Exercise: which of 11 crystals of the Cu3Au type has a bulk modulus of 35 GPa, within 8 GPa? The bulk modulus is calculated with PET-OMat-S in UPET, one candidate at a time. Each candidate's volume per atom is known from earlier calculations and is shown in the table.

| candidate | volume per atom (Å³) |
|---|---|
| Pd3Ir | 14.979 |
| Mn3Si | 11.661 |
| Cu3Au | 13.382 |
| MnPd3 | 15.059 |
| NbRu3 | 14.836 |
| Co3W | 11.574 |
| NiPd3 | 14.276 |
| Co3Ge | 11.356 |
| ScSi3 | 15.532 |
| Mg3Al | 21.020 |
| PrTl3 | 28.872 |

To choose, we look at earlier results for crystals of the Cu3Au type. There, a lower bulk modulus mostly goes with a larger volume per atom. The first candidate is Mn3Si. Its bulk modulus comes out as 106 GPa. Too high. We move to a larger volume per atom and choose MnPd3 (15.059 Å³). This gives 139 GPa. For MnPd3 the value moved the wrong way. The rule of thumb fails here. The volume per atom alone does not decide the result. We continue. We are too high. A crystal with a larger volume per atom should help. Mg3Al has 21.020 Å³ and gives 35 GPa. The search ends here, since this crystal is the one we looked for.